**Matching a target volume per atom among crystals of 5 elements**

Candidates from a set of 12 crystals of 5 elements are calculated one at a time with PBE in VASP 6.6.1, until one shows a volume per atom of 11.51 Å³ within 0.60 Å³. The following table gives the mean atomic mass of each candidate, available before the search.

```
candidate	structure	mean atomic mass (u)
Sc3Ge2SbTe4Se4	C222	87.73
CsSrNbWO6	F-43m	59.33
AlGa3In2As5P	P1	72.61
ZrTiSi2N4O2	P1	28.33
In2Cu2TeSe2S	C2	84.29
SrLaTlWO6	F-43m	71.07
HfZn4Si2GeN8	P1	42.55
MgMn6Al2GaAs3	P-6m2	54.03
FeCoNi8PdPt	Pm	73.82
Ga2Tl2SbAsP2	Pmm2	100.85
Cu2AgAuPd2Sn2	Pm	110.27
Sc2TaNbAgAu	Cm	111.43
```

For crystals of 5 elements, earlier results link a higher mean atomic mass to a larger volume per atom in most cases, which directs the search.

For MgMn6Al2GaAs3, the first candidate, we obtain a volume per atom of 14.44 Å³.

To bring the value down, we select HfZn4Si2GeN8, whose mean atomic mass of 42.55 u is lower, and obtain 11.63 Å³.

With this result, the search finds the crystal that matches the target of 11.51 Å³.